# Search over biaxial strain in the (0001) plane for a wanted density in NiSe2 (CdI2 type)

Which biaxial strain in the (0001) plane brings the density of NiSe2 (CdI2 type) to 6.56 g/cm³ within 0.01 g/cm³? r2SCAN+D3(BJ) runs in the unnamed code decide it. Choice of setting is restricted to -2.4, -1.2, 0, +1.2 and +2.4 %.

Run 1, at 0 %, gives 6.67 g/cm³. The value is too high. Since stretching a crystal usually lowers its density, the next setting is +1.2 %, which gives 6.61 g/cm³. By a linear estimate the target lies at about +2.2 %. Next run at +2.4 %, the nearest setting: 6.56 g/cm³. The target of 6.56 g/cm³ is met within tolerance, so the search stops here.